**Which of the films with (0001) faces has the wanted surface energy**

Search among 10 films with (0001) faces for a surface energy of 3.1 J/m², tolerance 0.1 J/m². Each candidate run separately with PET-OMat-S+D3(BJ) in UPET 0.3.1. Mean nearest-neighbour distance of the candidates, from earlier calculations:

| candidate | crystal structure | film | mean nearest-neighbour distance (Å) |
|---|---|---|---|
| B6As(0001) | R-3m | 7.9 Å | 1.74 |
| Lu2O3(0001) | P-3m1 | 5.8 Å | 2.22 |
| Gd2O3(0001) | P-3m1 | 11.7 Å | 2.31 |
| Si3N4(0001) | P6_3/m | 7.3 Å | 1.68 |
| LaCl3(0001) | P6_3/m | 8.7 Å | 2.80 |
| Ge3N4(0001) | P6_3/m | 7.7 Å | 1.81 |
| Sc2O3(0001) | P-3m1 | 5.5 Å | 2.12 |
| Rh2O3(0001) | R-3c | 7.0 Å | 1.97 |
| Al2O3(0001) | R-3c | 10.9 Å | 1.81 |
| CaMg2Bi2(0001) | P-3m1 | 7.6 Å | 2.91 |

For films with (0001) faces, a larger mean nearest-neighbour distance mostly goes with a lower surface energy. That is from earlier results. We use it to pick the next candidate.

1. Started with Sc2O3(0001). Got 0.8 J/m².
2. Too low a result points to a smaller mean nearest-neighbour distance, and Si3N4(0001), at 1.68 Å, is calculated next, yielding 3.1 J/m².

That matches the target of 3.1 J/m². This is the crystal we looked for.